The task is to bring the lattice parameter c of ScAlP2 (P3m1) to 6.670 Å, within 0.005 Å, by changing the pressure. Each run is a PBE calculation in VASP 6.6.1. Only a fixed set of settings can be used. These are 0, 1, 2 and 4 GPa.

The first setting is 0 GPa. It gives 6.685 Å. So far the result is too high. Because pressure usually shortens the lattice parameters, the next setting is 2 GPa. It gives 6.633 Å. A linear estimate puts the target at about 0.6 GPa. We choose the nearest setting, 1 GPa. The run gives 6.658 Å. We end with the pair 0 GPa and 1 GPa. They are neighbours, and their results lie on either side of 6.670 Å. Neither is within the tolerance. The closer one is 1 GPa, at 6.658 Å. Along a straight line between the two results, the target would be reached at about 0.6 GPa.